For CuS (P4_2/mmc) I look for the strain along [100] under uniaxial stress at which the density comes to 4.58 g/cm³, within 0.01 g/cm³, using PBEsol calculations in VASP. Runs are possible at -1.6, -0.8, 0, +0.8 and +1.6 %, and at no other settings.

To start, I take 0 % and get 4.54 g/cm³. So far the result is too low, and I know that stretching a crystal usually lowers its density. That points me to -0.8 %. It gives 4.56 g/cm³. Drawing a straight line through the last two results, I expect the target near -1.60 %. I take the closest available setting, -1.6 %, and get 4.58 g/cm³. That meets the target 4.58 g/cm³ within the tolerance, and I stop.

The table below lists all the runs I have just described, in the order in which I made them.

```
strain (%)  density (g/cm³)
0                      4.54
-0.8                   4.56
-1.6                   4.58
```